The volume per atom of GaAs (zinc blende) was to be brought to 24.056 Å³, within 0.040 Å³, by choice of the biaxial strain in the (001) plane. The runs used PBE in VASP 6.6.1. Only the settings -1.5, -0.75, 0, +0.75 and +1.5 % were available for the runs.

The search began at +0.75 %, which gave 23.940 Å³. The result up to this point was too low, and stretching a crystal usually gives it more volume. The search therefore went on with +1.5 %, which gave 24.150 Å³. Between the neighbouring settings +0.75 % and +1.5 % the result passed through 24.056 Å³, but no available setting came within the tolerance. The closest result, 24.150 Å³, came from +1.5 %. A linear estimate put the crossing at about +1.16 %.